The question is at which strain along [001] under uniaxial stress the minimum direct gap of HfTiO4 (I4_1md) reaches 2.938 eV, within 0.008 eV. Calculations with SCAN in GPAW answer it. Geometries come from a separate, earlier relaxation with HSE06. Calculations are available only at 0, +1.2, +2.4 and +3.6 %, so the answer must be chosen from these settings.

The first run, at 0 %, gives 2.999 eV.

A value above the target at the extreme first setting leaves only the settings on one side. Of these, +1.2 % comes next and yields 2.941 eV.

This agrees with the target of 2.938 eV within the tolerance, so the search ends after two runs.